The task is to find, among 13 crystals that contain bromine, one whose transverse speed of sound is 2.246 km/s to within 0.030 km/s. Each candidate is calculated in turn with PBEsol in VASP 6.6.1.

The following table gives the known mean atomic mass of each candidate.

| candidate | structure | mean atomic mass (u) |
|---|---|---|
| Ca2PBr | R-3m | 47.76 |
| SrHBr | P4/nmm | 56.18 |
| K4Br3F | Pm-3m | 51.89 |
| Na4Br3F | Pm-3m | 43.83 |
| Li2CuBr3 | P-3m1 | 52.86 |
| RbSr2AsBr2 | P-6m2 | 82.57 |
| K3BrCl2 | I4/mmm | 44.68 |
| Rb4IBr3 | Pm-3m | 88.56 |
| CsPbBrCl2 | P4/mmm | 98.18 |
| K4IBr3 | Pm-3m | 65.38 |
| Mg4AsBr3Cl2 | P-62m | 48.28 |
| Na3LiBr4 | Pm-3m | 49.44 |
| PbBrF | P4/nmm | 102.03 |

For crystals that contain bromine, earlier results suggest that the transverse speed of sound tends to be lower when the mean atomic mass is higher. We let this guide the search. The first candidate is CsPbBrCl2, and its transverse speed of sound comes out as 1.478 km/s. This is too low, so we turn to a crystal with a lower mean atomic mass: SrHBr, with 56.18 u. It gives 2.264 km/s. Since this crystal meets the target, the search is finished after two runs.